This work finds, by PET-OMat-S calculations with UPET, the pressure for which the volume per atom of GaIn2Te2Se (Immm) equals 26.193 Å³ to within 0.080 Å³. The accessible settings are limited to 0, 1, 2 and 3 GPa.

The first run, at 0 GPa, gives 27.820 Å³. At this stage the result is too high. It is known that pressure lowers the volume per atom. The search therefore moves to 2 GPa, which yields 26.651 Å³.

Linear estimation from the last two points suggests about 2.8 GPa, so 3 GPa is run next, yielding 26.162 Å³. Since this matches the target of 26.193 Å³ within the tolerance, no further runs are needed.

Below, the runs appear in the order in which they were made.

| pressure (GPa) | volume per atom (Å³) |
|---|---|
| 0 | 27.820 |
| 2 | 26.651 |
| 3 | 26.162 |